**Matching a chosen formation energy within crystals that contain phosphorus**

The search covers 8 crystals that contain phosphorus, looking for a formation energy of -0.13 eV/atom give or take 0.01 eV/atom. Each candidate is calculated in turn, with LDA in SIESTA. The mean atomic mass of each candidate is already known and is listed below.

| candidate | structure | mean atomic mass (u) |
|---|---|---|
| Ga4Bi2AsP | Cm | 100.3 |
| In3As2P | C222 | 87.5 |
| AlIn4Sb3P2 | Imm2 | 91.3 |
| Ga3As2P | Cm | 65.0 |
| Ga4SbAsP2 | Cm | 67.2 |
| B2PN | P-4m2 | 16.7 |
| Ru3Mo3P2 | Pm | 81.6 |
| AlGa2InP4 | Cm | 50.6 |

In earlier results for crystals that contain phosphorus, the formation energy was mostly higher where the mean atomic mass was higher. This rule, limited to crystals that contain phosphorus, informs the selection. First candidate: AlGa2InP4. It gives -0.37 eV/atom. Since the value is too low, In3As2P is chosen for its higher mean atomic mass of 87.5 u. Its result is -0.22 eV/atom. Too low. The next candidate should have a higher mean atomic mass, so Ga4Bi2AsP (100.3 u) is tried. It gives -0.06 eV/atom. A straight line through the two latest results meets the target at a mean atomic mass of about 94.7 u. AlIn4Sb3P2 (91.3 u) is the nearest still untried, and it gives -0.13 eV/atom. That result meets the target of -0.13 eV/atom, and the search stops after four runs.